This section describes how I searched 10 crystals of three elements for a minimum direct gap of 2.07 eV (within 0.07 eV), computing the minimum direct gap for each candidate in turn with PW91 in Quantum ESPRESSO. All calculations used structures that had previously been relaxed with PBEsol. The table below gives the known mean atomic mass for every candidate.

```
candidate  structure  mean atomic mass (u)
Hf2SN2          Immm                 83.41
Bi2SeO2       I4/mmm                105.79
ZnGa2O4       spinel                 38.40
Al2GaP3         Imm2                 36.10
Cd3SeS2           Cm                 80.05
LiSbS2         P-3m1                 48.21
Ga2AsP           R3m                 61.34
GaAlN2          P3m1                 31.18
Al2AsP           R3m                 39.96
Cs2SnCl6       Fm-3m                 66.36
```

In earlier results for crystals of three elements, the ones whose mean atomic mass is higher mostly have a minimum direct gap that is smaller. This trend, which I apply only within crystals of three elements, guided the choice.

For the first candidate, Cs2SnCl6, the calculation gives 2.65 eV. To bring the result down, I turned to Hf2SN2, which has a higher mean atomic mass of 83.41 u. Its result is 2.11 eV. That is within the tolerance of the target, and I stopped the search at this crystal.